**Search among crystals of three elements for a target minimum direct gap**

Which of 13 crystals of three elements has a minimum direct gap of 4.095 eV, within 0.100 eV? Minimum direct gap is calculated for one candidate at a time with PBE+rVV10L in VASP 6.6.1. Before the property calculations, each structure was relaxed with r2SCAN. The candidates and their known mean atomic mass:

| candidate | mean atomic mass (u) |
|---|---|
| Ag2SnBr6 (Fm-3m) | 90 |
| VAg3O4 (I-42m) | 55 |
| Ca5ZnO6 (P-6m2) | 30 |
| LaYO3 (P-3m1) | 55 |
| Tl3GeF7 (P4/mbm) | 74 |
| BaPdS2 (Imma) | 77 |
| Na3VO4 (I-42m) | 23 |
| ZnGeO2 (R-3m) | 43 |
| CuRhO2 (R-3m) | 50 |
| PdPbS2 (Imma) | 94 |
| PbSO3 (P2_1/m) | 57 |
| Zr3HfO8 (P4/mmm) | 48 |
| K2SnBr6 (Fm-3m) | 75 |

Among crystals of three elements, a higher mean atomic mass has mostly gone with a smaller minimum direct gap in earlier results, and the search uses this. For CuRhO2, the first candidate, the calculation gives 0.991 eV. This is too low, so a crystal with a lower mean atomic mass is next: Na3VO4, with 23 u. It gives 4.056 eV. This crystal is the one that was looked for.